# A search over the thickness of a film with (010) faces for the mean nearest-neighbour distance of Zr4CN (Cmmm)

Using PBEsol as run in VASP, calculations are performed for Zr4CN (Cmmm) at several values of the thickness of a film with (010) faces until its mean nearest-neighbour distance lies within 0.0020 Å of 2.2357 Å. Runs can be carried out only at 3.8, 7.7, 11.5 and 15.3 Å, so the answer has to be found among these settings.

Starting at 11.5 Å, the calculation returns 2.2457 Å. The value lies above the target. Since one run alone does not indicate the direction to take, a second calculation is done at 7.7 Å, which gives 2.2348 Å. This is close enough to the target to end the search, which took two runs in total.